### Looking through crystals of space group Pn-3m for a target elastic constant C12

I looked for a crystal with an elastic constant C12 of 79.10 GPa, within 2.00 GPa, among 8 crystals of space group Pn-3m, working through them one at a time with PET-OMAD-S in UPET.

Earlier calculations give the mean nearest-neighbour distance for every candidate, and I have collected these in the following table.

\begin{tabular}{lr}
\hline
candidate & mean nearest-neighbour distance (Å) \\
\hline
Cd3Sb2 & 2.900 \\
Ag2Se & 2.423 \\
Cu2S & 2.110 \\
Mg3Bi2 & 2.929 \\
Na2Se & 2.701 \\
Au2Se & 2.380 \\
Cu2Se & 2.225 \\
In2O & 2.186 \\
\hline
\end{tabular}

The choice was guided by earlier results for crystals of space group Pn-3m, where those with a larger mean nearest-neighbour distance mostly have a lower elastic constant C12.

My first choice was Cd3Sb2, and its elastic constant C12 turned out to be 41.91 GPa.

The value fell short, so I went on to Au2Se, whose mean nearest-neighbour distance of 2.380 Å is smaller. It came out at 67.79 GPa.

On a straight line through the previous two points the target falls at a mean nearest-neighbour distance of about 2.153 Å. Taking the nearest candidate left, In2O (2.186 Å), gave 48.73 GPa.

Against expectation, the value for In2O drifted away from the target, a sign that the mean nearest-neighbour distance is not all that matters. I went on searching. To bring the value up, the next candidate needed a smaller mean nearest-neighbour distance, so I took Cu2S (2.110 Å), which gave 78.18 GPa.

That makes this crystal the one being looked for, and the search stops here.